The question was at which thickness of a film with (11-20) faces the band gap of GaAlAs2 (R3m) reaches 1.007 eV, within 0.040 eV. We answered it with PBEsol calculations in VASP. Calculations could be set up at 4, 8, 12 and 16 Å and at no other settings.

We started at 16 Å, which gave 0.847 eV. After the first run at the end of the range gave too low a value, the only settings left were on one side of it. We ran 12 Å next. The result was 0.861 eV. The last step went the right way but not far enough, so the next run was at 8 Å, further on. It gave 0.979 eV. That result met the target of 1.007 eV, and no further runs were made.